For NbW (Cmmm), which pressure gives a Fermi velocity of 8.10 ×10⁵ m/s, within 0.04 ×10⁵ m/s? I find out by running SCAN calculations in VASP 6.6.1. For this exercise, runs are possible at 0, 3, 6, 9 and 12 GPa only.

The first calculation is at 0 GPa. It gives 7.73 ×10⁵ m/s. My first run already used a setting at one end of the range, and its value came out too low. That leaves only settings on one side, so I try 6 GPa next. It gives 8.12 ×10⁵ m/s. This meets the target of 8.10 ×10⁵ m/s within the tolerance, and the search stops. By interpolation between runs, the setting for exactly 8.10 ×10⁵ m/s is about 5.69 GPa.